A search over crystals that contain rubidium for a chosen value of mean nearest-neighbour distance

The question is which of 11 crystals that contain rubidium reaches a mean nearest-neighbour distance of 3.5741 Å, within 0.0800 Å. We answer it by calculating one candidate after the other with PBE+D3(BJ) in Quantum ESPRESSO.

The following table gives the mean atomic mass of all candidates, known before the search begins.

| candidate | mean atomic mass (u) |
|---|---|
| RbI (rock salt) | 106.2 |
| RbNaBr2O8 (R3m) | 33.0 |
| RbGeBr3 (cubic perovskite) | 79.6 |
| RbClO3 (R3m) | 33.8 |
| RbHO (P2_1/m) | 34.2 |
| RbNaCl2O8 (R3m) | 25.6 |
| RbMg2AsSe (I-4m2) | 57.6 |
| Rb5PI2 (P4/mmm) | 89.0 |
| RbClO4 (F-43m) | 30.8 |
| Rb2MgF4 (I4/mmm) | 38.7 |
| Rb3Sb (Fm-3m) | 94.5 |

Earlier results for crystals that contain rubidium show that those with a higher mean atomic mass mostly have a larger mean nearest-neighbour distance. We use this to guide the choice. Starting with RbHO, we obtain 1.5824 Å. We fall short of the target, so the next candidate is Rb3Sb, with a higher mean atomic mass of 94.5 u. Its result is 3.7893 Å. A linear estimate from the last two results points to a mean atomic mass of about 88.6 u. Of those left, Rb5PI2 is nearest at 89.0 u. It gives 3.5450 Å. This is the crystal we were looking for, and the search ends here after three runs.